# Searching among films that contain fluorine for a given ionisation energy

Worked exercise: from a list of 9 films that contain fluorine, identify one with an ionisation energy of 5.3 eV, give or take 0.2 eV. The calculations use LDA in CP2K 2026.2 and are done one by one. The crystal structures had been relaxed beforehand with r2SCAN.

For each candidate the band gap has been calculated before, and the values are listed in the table.

| candidate | crystal structure | film | band gap (eV) |
|---|---|---|---|
| LaSeF(11-20) | P6_3/mmc | 8.4 Å | 2.0 |
| Cs3AlF6(110) | Fm-3m | 9.8 Å | 4.8 |
| ScOF(010) | P2_1/c | 5.1 Å | 2.8 |
| Cs2SiF6(110) | Fm-3m | 12.5 Å | 6.5 |
| KHF2(100) | I4/mcm | 11.2 Å | 6.8 |
| NaMgF3(001) | Pnma | 8.0 Å | 5.6 |
| RbSbF6(11-20) | R-3 | 7.7 Å | 5.1 |
| GaInF6(11-20) | R-3 | 12.9 Å | 3.0 |
| Si2Ge2F(0001) | – | 13 Å, H-capped, F at the surface | 0.5 |

Among films that contain fluorine, a larger band gap has mostly gone with a higher ionisation energy in earlier results, and this guides which candidate to try. We begin with NaMgF3(001), and its ionisation energy is found to be 8.3 eV. That is too high, so we turn to a crystal with a smaller band gap: LaSeF(11-20), whose band gap is 2.0 eV. It gives 5.2 eV. That matches the target of 5.3 eV, so this crystal is the one sought.